Goal: among 14 crystals that contain niobium, find one with a formation energy of -1.64 eV/atom within 0.08 eV/atom. Each candidate is calculated in turn with PBE using VASP. Earlier calculations give the mean nearest-neighbour distance of each candidate:

```
candidate    structure  mean nearest-neighbour distance (Å)
NbAlFe2        Heusler                               2.5586
Ta3Nb3C4N2          Pm                               2.1243
TiTa3NbC5          R3m                               2.2206
Ba2LaNbS6         C2/m                               2.6443
Li8NbO6            R-3                               1.9380
NbRu11             R32                               2.6513
NbMoO4            Cmmm                               2.0088
TaNb4N5         I4/mmm                               2.1862
Ta3Nb3P2N4          P1                               2.2766
TiNbAl4CuRu       Pmm2                               2.6635
NbCu         NiAs type                               2.4849
Nb3CN2           P-6m2                               2.2316
Na8NbGaO8         C2/m                               2.0891
Nb3S2O2             Pm                               2.2410
```

For crystals that contain niobium, a larger mean nearest-neighbour distance has mostly gone with a higher formation energy in earlier results. The choice is guided by that.

A first calculation, for Nb3S2O2, returns -1.51 eV/atom. Too high. Turning to a smaller mean nearest-neighbour distance, the next candidate is TaNb4N5 (2.1862 Å), which gives -0.98 eV/atom. The result for TaNb4N5 moved away from the target, against the rule of thumb, so mean nearest-neighbour distance is not all that counts. The search goes on. Since the result exceeds the target, NbMoO4 follows, with a smaller mean nearest-neighbour distance of 2.0088 Å, and yields -2.20 eV/atom. Linear estimate: a mean nearest-neighbour distance near 2.0902 Å. The closest remaining candidate is Na8NbGaO8 at 2.0891 Å, which yields -1.57 eV/atom. The search ends here, after four runs: this crystal meets the target, -1.64 eV/atom.